Here we look for the biaxial strain in the (100) plane at which the volume per atom of NbBr4 (C2/m) equals 29.351 Å³, within 0.060 Å³, based on r2SCAN+D3(BJ) calculations in GPAW. Runs are available only at the following settings: 0, +1.5, +3 and +4.5 %.

A first run at 0 % yields 28.919 Å³. At this point the value is too low. We know that stretching a crystal usually gives it more volume. Following that, the next choice is +1.5 %, and the result is 29.317 Å³. This is close enough to 29.351 Å³, so no further runs are needed.